The question is at which share of Te replaced by S the lattice parameter b of WTe2 (single layer) reaches 6.07 Å, within 0.03 Å. I approached it with PBEsol calculations in GPAW. Runs are possible at 0, 25, 62.5, 87.5 and 100 % and at no other settings.

At 100 %, the calculation gives 5.66 Å. An extreme setting was used first, and the value it produced is too low. The remaining options are all on one side, so the next run is at 62.5 %, with the result 6.02 Å. The direction was correct but the step too short, so I went on to 0 %, which gave 6.24 Å. The results at 0 % and 62.5 % are on either side of the target. A run at 25 %, in between, gave 6.09 Å. This lies within the tolerance, so the search ends here. An interpolation between the runs places 6.07 Å itself near 35.7 %.